For 13 films that contain arsenic, the ionisation energy is not yet known. The crystal that reaches 3.786 eV, within 0.080 eV, is located by calculating the candidates successively with r2SCAN+D3(BJ)-ATM in the unnamed plane-wave code. Previous calculations have established the mean nearest-neighbour distance of all candidates. The values are collected in the table that follows.

| candidate | crystal structure | film | mean nearest-neighbour distance (Å) |
|---|---|---|---|
| AlGa2As3(100) | Imm2 | 4.0 Å | 2.384 |
| AlGaIn4As6(010) | Cm | 18.9 Å | 2.514 |
| Sr2ZnAsP(110) | Cmc2_1 | 8.2 Å | 2.583 |
| CdGeAs2(110) | I-42d | 4.2 Å | 2.411 |
| In4AsP3(11-20) | P3m1 | 4.2 Å | 2.500 |
| AlGa3As2P2(010) | Cm | 3.9 Å | 2.316 |
| In2AgAsSe2(100) | I-4m2 | 8.5 Å | 2.580 |
| Ga2BSbAs2(11-20) | P3m1 | 9.7 Å | 2.268 |
| Ga2SbAs(11-20) | P3m1 | 8.4 Å | 2.474 |
| Ga2InAs3(100) | Imm2 | 4.1 Å | 2.428 |
| Al3InBAs5(11-20) | R3m | 3.9 Å | 2.292 |
| Ag3AsS4(100) | Pmn2_1 | 3.9 Å | 2.252 |
| Al6As5P(10-10) | P31m | 12.1 Å | 2.400 |

Within films that contain arsenic, earlier calculations show that a lower ionisation energy mostly accompanies a larger mean nearest-neighbour distance. Candidates are chosen with this in mind.

1. The first calculation concerns Ga2InAs3(100), and the result is 5.386 eV.
2. The value lies above the target. The search therefore turns to Sr2ZnAsP(110), whose mean nearest-neighbour distance of 2.583 Å is larger, and obtains 3.027 eV.
3. The last two results, joined by a straight line, suggest a mean nearest-neighbour distance of about 2.533 Å. Among the candidates not yet calculated, AlGaIn4As6(010) (2.514 Å) is closest. It gives 5.069 eV.
4. Drawing a straight line through the last two points, one expects the target at a mean nearest-neighbour distance of roughly 2.557 Å. In2AgAsSe2(100), with 2.580 Å, lies nearest to this and yields 4.696 eV.

The search is concluded with a negative result. According to the results so far and the rule applied, the mean nearest-neighbour distance of the sought crystal ought to lie in the interval from 2.580 Å to 2.583 Å. Every untried candidate lies outside it. The closest value recorded is 3.027 eV, for Sr2ZnAsP(110).